Target: a longitudinal speed of sound of 4.9 km/s, within 0.1 km/s. Candidates: 12 crystals of space group Pm that contain phosphorus. Each is calculated in turn with PET-OMat-S, using UPET. The volume per atom of each candidate is known from earlier calculations and listed below.

\begin{tabular}{lr}
\hline
candidate & volume per atom (Å³) \\
\hline
Al3In5Sb6AsP & 31.7 \\
CuAg3P4Se4 & 22.5 \\
Al2Ga4P3N3 & 15.7 \\
In4SbAs2P & 30.5 \\
Ga4SbAs2P & 24.6 \\
Al4SbAs2P & 24.3 \\
AlGa5Sb3As2P & 26.3 \\
Al3In3SbAs2P3 & 25.7 \\
Al4Ga2Sb3As2P & 26.3 \\
In4Sb2AsP & 32.3 \\
B4PN3 & 7.3 \\
Ta2NbMoP4 & 15.9 \\
\hline
\end{tabular}

Earlier results for crystals of space group Pm that contain phosphorus show that those with a larger volume per atom mostly have a lower longitudinal speed of sound. This guides the choice. Starting with Al4SbAs2P, the calculation gives 5.6 km/s. The result is above the target. A larger volume per atom is needed, so AlGa5Sb3As2P (26.3 Å³) comes next and gives 4.5 km/s. Linear estimate from the last two results: volume per atom about 25.6 Å³. The nearest remaining candidate, Al3In3SbAs2P3 at 25.7 Å³, gives 4.8 km/s. The search is over: this is the crystal sought. Total: three runs.